Objective: one of 15 crystals of space group I4/mcm with a lattice parameter a of 8.1973 Å, to within 0.1000 Å. Method: optB88-vdW in CP2K, one candidate per run.

The candidates and their known mean atomic mass:

```
candidate  mean atomic mass (u)
SrTiO3                     36.7
KAgF4                      37.2
KBrF4                      32.5
InTlS2                     95.8
InTlSe2                   119.3
Ti2Rh                      66.2
KAuF4                      52.0
Hf2Rh                     153.3
Al2Cu                      39.2
SrZrO3                     45.4
SrHfO3                     62.8
CdGeS2                     62.3
SrSnO3                     50.9
Zr2Rh                      95.1
InTlTe2                   143.6
```

The selection is guided by earlier results for crystals of space group I4/mcm: in these, mean atomic mass and lattice parameter a mostly increase together. The first calculation, for InTlS2, yields 7.9069 Å. The last value lies below the target. Moving to a higher mean atomic mass, InTlSe2 (119.3 u) is calculated, and 8.1876 Å is obtained. The crystal therefore matches the target of 8.1973 Å within tolerance, after two runs.